At which biaxial strain in the (001) plane does LaTaO4 (Cmc2_1) reach a mean nearest-neighbour distance of 2.031 Å, within 0.002 Å? We answer that by running MACE-MPA-0 calculations in MACE. Keep in mind that the choices are -3.6, -2.4, -1.2 and 0 %. We can't do a run at any other setting.

First try: -2.4 %, which gives 2.026 Å.

So far the result is too low. The physics helps here: stretching a crystal usually moves its atoms apart. Following that, we pick -1.2 %, which comes out at 2.034 Å.

At this point there's nothing left to try: -2.4 % and -1.2 % are neighbours, 2.031 Å lies between their results, and both are outside the tolerance. The nearer one is -1.2 %, giving 2.034 Å. A linear estimate places the target at about -1.6 %.